## Crystals that contain magnesium screened by formation energy

This search goes through 10 crystals that contain magnesium to find a formation energy of −0.65 eV/atom, within 0.07 eV/atom. One candidate is calculated at a time, using PBEsol in Quantum ESPRESSO. Known values of the mean nearest-neighbour distance, from earlier calculations, are listed for each candidate below.

\begin{tabular}{lr}
\hline
candidate & mean nearest-neighbour distance (Å) \\
\hline
BaMg2 (P6\_3/mmc) & 3.38 \\
MgAg2SnTe3S (Cc) & 2.58 \\
MgMoN2 (P6\_3/mmc) & 2.12 \\
MgHfCu2Se4 (P-3m1) & 2.33 \\
MgZnGe2O6 (R3) & 1.90 \\
K2MgCl4 (I4/mmm) & 2.63 \\
MgNi2Sb (Heusler) & 2.64 \\
Li2Mg2PN (R3m) & 2.26 \\
Mg3ZnGe4O12 (C2) & 1.81 \\
MgZn2O3 (I4/mmm) & 2.12 \\
\hline
\end{tabular}

For crystals that contain magnesium, earlier results show that the formation energy is mostly higher where the mean nearest-neighbour distance is larger. This helps in choosing which candidate to try. For a start, MgMoN2 is taken. Its formation energy is −1.08 eV/atom. That is too low, so the next candidate has a larger mean nearest-neighbour distance: MgHfCu2Se4, with 2.33 Å. It gives −0.53 eV/atom. Joining the last two results by a straight line suggests a mean nearest-neighbour distance of about 2.28 Å. Li2Mg2PN, at 2.26 Å, is the nearest remaining candidate and gives −0.61 eV/atom. That settles it: this is the crystal that was looked for.